## Point defects in crystals that contain cadmium and their changes in volume per atom: finding the one we needed

The question was which of 11 point defects in crystals that contain cadmium had a change in volume per atom of 8.1 %, within 0.2 %. We calculated the change in volume per atom one candidate at a time, with MACE-MPA-0 in MACE.

From earlier calculations we already had the distance to the site's neighbours of each candidate, listed below.

```
candidate    crystal structure                      defect  mean distance to neighbours (Å)
Mg2Cd4SeS5                P3m1  Au-doped, cell of 36 atoms                             2.59
Mg6ZnCdO8                 P2/m                     6.25% F                             2.28
In2CdO4                 spinel  Al-doped, cell of 28 atoms                             1.87
MgZnCd2Te4                Amm2  Bi-doped, cell of 32 atoms                             2.82
CdAs2                   I4_122  Re-doped, cell of 24 atoms                             2.46
Li2CdAu                Heusler                      25% Hg                             2.86
MgZn4Cd3O8                  Cm                    12.5% Cu                             2.04
ScCd3                 P6_3/mmc  Lu-doped, cell of 24 atoms                             3.17
Zn2Cd2SeS3                P3m1                     16.7% P                             2.50
Cd5Hg2Te6Se               Imm2   P-doped, cell of 28 atoms                             2.53
CdS                   wurtzite                      25% Br                             2.91
```

Earlier work on point defects in crystals that contain cadmium had shown that a larger distance to the site's neighbours mostly meant a larger change in volume per atom, so we chose accordingly.

We picked Zn2Cd2SeS3 with 16.7% P to start with, and it came out at 0.0 %.

Since the result was below the target, we moved to a larger distance to the site's neighbours and took CdS with 25% Br (2.91 Å), which gave 8.0 %.

That matched 8.1 %, which made this the crystal we had been after.